The question addressed here is what shear strain between [100] and [010] gives Sc2AlIn2N5 (Imm2) a band gap of 1.28 eV, to within 0.01 eV. Each step is a calculation with PBE, carried out in Quantum ESPRESSO. The available settings are limited to 0, +2.25, +4.5 and +6.75 %.

The search begins at 0 %, which yields 1.40 eV.

The first run used a setting at one end of the available range, and its value was too high. Only settings on one side therefore remain, and the next is +2.25 %, which gives 1.37 eV.

Moving further in the same direction, to +4.5 %, gives 1.28 eV.

This is within the tolerance of the target, so the search ends here.